# Searching among crystals of three elements for a given band gap on the k-point mesh

The question was which of 9 crystals of three elements would reach a band gap on the k-point mesh of 2.44 eV, to within 0.10 eV. To answer it, the band gap on the k-point mesh was calculated for one candidate after another with PBE+U, using VASP 6.6.1. A gap below 0.1 eV counts as zero. The following table lists the candidates with their mean atomic mass, which did not need to be calculated.

```
candidate           mean atomic mass (u)
Co2OF2 (I4/mmm)                     34.4
SrV3O7 (Pmmn)                       32.0
Gd2Mo3Si4 (P2_1/c)                  79.4
Fe7SbO12 (Cm)                       35.2
Mn3PbO7 (P2_1/m)                    44.0
VPb2O4 (P4_2/mbc)                   75.6
Rb2CrO3 (Cmce)                      45.2
KNi2F6 (C2/c)                       30.1
GdCo4B4 (P4_2/nmc)                  48.5
```

Earlier results for crystals of three elements showed that those with a higher mean atomic mass mostly had a smaller band gap on the k-point mesh, and this was used to guide the choice of candidates. I started with VPb2O4, which gave 1.47 eV. The value was too low. The next candidate therefore had a lower mean atomic mass: GdCo4B4, with 48.5 u, which gave 0.00 eV. The result for GdCo4B4 moved away from the target, against the rule of thumb, which showed that the mean atomic mass was not all that mattered. The search continued. Because the result was too low, the search turned to a lower mean atomic mass. SrV3O7, with a mean atomic mass of 32.0 u, gave 2.45 eV. The result was within the tolerance, so this crystal was the one looked for.